# Matching a target electron affinity within films that contain strontium

The aim is to identify, among 13 films that contain strontium, a crystal with an electron affinity of 0.8 eV within 0.1 eV, calculating the electron affinity of one candidate after another with HSE06@PBE in GPAW. All structures were first relaxed with r2SCAN, and the properties were then calculated on those geometries.

The table below lists the band gap for each candidate, taken from earlier calculations.

| candidate | crystal structure | film | band gap (eV) |
|---|---|---|---|
| Sr4MgZnN4(100) | Cmmm | 5.4 Å | 1.15 |
| Sr2SeS(110) | P4/mmm | 15.5 Å | 3.39 |
| SrTe(001) | – | 13 Å, Sr at the surface | 2.68 |
| SrCl2(100) | Pnnm | 16.5 Å | 6.35 |
| BaSrF4(100) | P4/nmm | 6.3 Å | 7.14 |
| SrCaTe2(110) | P4/mmm | 12.9 Å | 2.68 |
| BaSrTe2(001) | – | 13 Å, Ba at the surface | 2.34 |
| SrCaOsH6(110) | F-43m | 5.2 Å | 3.15 |
| SrS(110) | rock salt | 4.2 Å | 3.55 |
| Sr2HfSiO6(110) | Fm-3m | 10.9 Å | 2.90 |
| SrH2(001) | Pnma | 7.2 Å | 4.05 |
| SrSnTe2(001) | – | 13 Å, Sn at the surface | 1.08 |
| SrGaSiH(11-20) | P3m1 | 8.4 Å | 1.07 |

Within films that contain strontium, previous results suggest that a larger band gap usually comes with a smaller electron affinity, so the band gap serves as a guide. The calculation for SrGaSiH(11-20), the first candidate, yields an electron affinity of 3.1 eV. The value is too high, which points to a larger band gap. The next choice, SrCl2(100) at 6.35 eV, yields 2.1 eV. Since the result lies above the target, the next candidate should have a larger band gap. The crystal BaSrF4(100), with 7.14 eV, gives 0.8 eV. The value is close enough to the target of 0.8 eV, so the search ends with this crystal.